Among 10 crystals with the fluorite structure, we look for one with a maximum zone-centre phonon frequency without LO shift of 992 cm⁻¹, within 40 cm⁻¹. Each candidate is calculated in turn with PBEsol in SIESTA 5.4.2.

The candidates and their mean nearest-neighbour distances, as found in earlier calculations, are these:

| candidate | mean nearest-neighbour distance (Å) |
|---|---|
| ZrH2 | 2.06 |
| ScH2 | 2.05 |
| RuSi2 | 2.45 |
| LaH2 | 2.42 |
| AuSn2 | 2.91 |
| TiH2 | 1.90 |
| PtSn2 | 2.80 |
| LuBr2 | 2.94 |
| YH2 | 2.23 |
| LuH2 | 2.15 |

For crystals with the fluorite structure, previous calculations show a trend: as the mean nearest-neighbour distance rises, the maximum zone-centre phonon frequency without LO shift mostly falls. A larger mean nearest-neighbour distance therefore suggests a lower maximum zone-centre phonon frequency without LO shift. First comes ZrH2, whose maximum zone-centre phonon frequency without LO shift is 1236 cm⁻¹. Too high. The next candidate should have a larger mean nearest-neighbour distance, so we take YH2 (2.23 Å). Its result is 1126 cm⁻¹. The last two results, joined by a straight line, reach the target at a mean nearest-neighbour distance of about 2.44 Å. Next comes RuSi2, the closest left at 2.45 Å, which gives 276 cm⁻¹. This is too low, so a crystal with a smaller mean nearest-neighbour distance is next: LaH2, with 2.42 Å. It gives 976 cm⁻¹. That settles the search: this crystal is the one wanted.